## Distance to the site's neighbours of TaMoN (P4/nmm) as a function of share of N replaced by As

The aim is the share of N replaced by As giving TaMoN (P4/nmm) a distance to the site's neighbours of 2.839 Å, within 0.030 Å, found by SevenNet-l3i5 calculations in SevenNet. The runs are restricted to 0, 6.25, 12.5 and 25 %.

At 0 % the result is 2.218 Å. The next run uses 12.5 % and gives 2.431 Å. It lies on the only remaining side, because the first run, at an extreme setting, was too low.

Continuing in the same direction to 25 % gives 2.832 Å. This is within the tolerance of the target, and the search ends.